**Selection of a crystal with a given electron affinity from a set of films with (11-20) faces**

Calculations with PBE in PySCF are used to find, among 10 films with (11-20) faces, a crystal whose electron affinity equals 3.903 eV to within 0.070 eV. Only one candidate is calculated at a time. Structural relaxation was carried out with PBEsol before the calculations reported here. The candidates are listed below together with their band gap, taken from earlier calculations.

```
candidate          crystal structure                    film  band gap (eV)
ZnCdHgSe3(11-20)                P3m1                   4.2 Å           1.81
SnPbTeS(11-20)                   R3m                   6.5 Å           0.34
CdHgS2(11-20)                    R3m                   6.2 Å           1.35
K2BrCl(11-20)                   R-3m                   4.5 Å           4.32
AlInP2(11-20)                    R3m                   8.0 Å           1.48
Sn2TeS(11-20)                   R-3m                   8.5 Å           0.66
In5As4P(11-20)                   R3m                   6.4 Å           0.46
CdHgSeS(11-20)                     –  8 Å, Se at the surface           1.45
AlIn2Sb2As(11-20)               P3m1                   6.6 Å           0.23
Al2CO(11-20)                   P-6m2                   5.2 Å           1.99
```

Candidates were chosen with reference to earlier results for films with (11-20) faces, which show that a larger band gap mostly goes with a smaller electron affinity. The search is started with CdHgSeS(11-20), which gives 4.173 eV. With the result above the target, ZnCdHgSe3(11-20) is selected next for its larger band gap of 1.81 eV. This yields 3.858 eV. This crystal is thus the one sought, and no further candidates were calculated. In total, two runs were made.